## Selection of a crystal by density from crystals that contain bromine

Among 12 crystals that contain bromine, the search looks for a density of 3.9 g/cm³, allowing 0.1 g/cm³. Each candidate is calculated separately with PBEsol in VASP.

The candidates and their known mean atomic masses:

<table>
<tr><th>candidate</th><th>structure</th><th>mean atomic mass (u)</th></tr>
<tr><td>CaHBr</td><td>P4/nmm</td><td>40.3</td></tr>
<tr><td>HBr</td><td>Fmmm</td><td>40.5</td></tr>
<tr><td>Cs2RbAlBr6</td><td>Fm-3m</td><td>85.8</td></tr>
<tr><td>K2Br</td><td>antifluorite</td><td>52.7</td></tr>
<tr><td>KSnBr5</td><td>P4/mmm</td><td>79.6</td></tr>
<tr><td>GeBr2</td><td>rutile</td><td>77.5</td></tr>
<tr><td>KBr</td><td>P1</td><td>59.5</td></tr>
<tr><td>RbBr</td><td>I4/mmm</td><td>82.7</td></tr>
<tr><td>KBr</td><td>P-3m1</td><td>59.5</td></tr>
<tr><td>LuPbBr5</td><td>P4/mmm</td><td>111.7</td></tr>
<tr><td>LiSnBr3</td><td>cubic perovskite</td><td>73.1</td></tr>
<tr><td>KSnBr5</td><td>P1</td><td>79.6</td></tr>
</table>

Earlier results for crystals that contain bromine show that those with a higher mean atomic mass mostly have a higher density. This guides the choice of candidates.

1. For RbBr, the first candidate, the density is 3.4 g/cm³.
2. Below target, so the next candidate is Cs2RbAlBr6, with a higher mean atomic mass of 85.8 u. It gives 3.9 g/cm³.

This matches 3.9 g/cm³ within the tolerance. The search ends here.